This search goes through 10 crystals that contain oxygen for an effective hole mass of 1.82 mₑ, within 0.10 mₑ. PW91 calculations in SIESTA 5.4.2 treat one candidate at a time. Before these calculations, each structure was relaxed with r2SCAN. From earlier calculations, the minimum direct gap is known for every candidate:

| candidate | structure | minimum direct gap (eV) |
|---|---|---|
| LaHfNO2 | Imma | 2.223 |
| Ba2HfTiO6 | P4/mmm | 2.017 |
| KScZr2O6 | Amm2 | 3.645 |
| K2CdSe2O6 | R-3m | 4.010 |
| Na2CdSe2O6 | R-3m | 4.022 |
| KScTi2O6 | Amm2 | 2.983 |
| KScSn2O6 | Amm2 | 1.883 |
| KScHf2O6 | Amm2 | 3.608 |
| LuNbO4 | P-4m2 | 1.934 |
| Ba2TiSnO6 | P4/mmm | 2.102 |

The choice is guided by earlier results for crystals that contain oxygen: where the minimum direct gap is larger, the effective hole mass is mostly larger as well. First: LaHfNO2. Result: 0.50 mₑ. Below the target. KScTi2O6 has a larger minimum direct gap, 2.983 eV, and gives 1.61 mₑ. Since the value is too low, KScHf2O6 is tried next for its larger minimum direct gap of 3.608 eV. It gives 1.79 mₑ. This is the crystal that was looked for, so the search ends.